Task: among 12 point defects in crystals that contain selenium, find one with a change in volume per atom of -3.64 %, within 0.20 %. Each candidate is calculated separately with r2SCAN+rVV10 in VASP. The table below lists the distance to the site's neighbours of every candidate, taken from earlier calculations.

```
candidate	crystal structure	defect	mean distance to neighbours (Å)
WMoTeSe3	P3m1	V-doped, cell of 24 atoms	2.50
W2Te2SeS	P3m1	Cl-doped, cell of 24 atoms	2.49
HfSn2SeS5	P3m1	20% Sb	3.03
PtSn3Se8	P-3m1	4.17% As	2.69
WMoSe2S2	P-6m2	N-doped, cell of 24 atoms	2.02
TaSe2	CdI2 type	25% P, −2.25% biaxial strain in the (0001) plane	2.45
TiSnSeS3	P3m1	Te-doped, cell of 24 atoms	2.80
HfSe2	CdI2 type	Pb-doped, cell of 27 atoms	2.83
Pt2Se3S	P3m1	Fe-doped, cell of 24 atoms	2.38
GeSe2	CdI2 type	25% P	2.39
ZrWTeSe3	P-3m1	25% In	2.73
GeSb2Te2Se2	R3m	S-doped, cell of 28 atoms	2.97
```

Among point defects in crystals that contain selenium, earlier results show that a larger distance to the site's neighbours mostly goes with a larger change in volume per atom. We use this to choose the next candidate.

Starting with S-doped GeSb2Te2Se2, the result is -0.60 %. The result is too high, so the search moves to a smaller distance to the site's neighbours. For ZrWTeSe3 with 25% In, with 2.73 Å, the value is -0.06 %. Contrary to the rule of thumb, the result for ZrWTeSe3 with 25% In lies further from the target, which shows that distance to the site's neighbours is not all that matters. We carry on. Since the result is too high, we pick a crystal with a smaller distance to the site's neighbours, namely Fe-doped Pt2Se3S (2.38 Å), and get -3.57 %. The search among the candidates therefore ends with this crystal, whose result lies within the tolerance.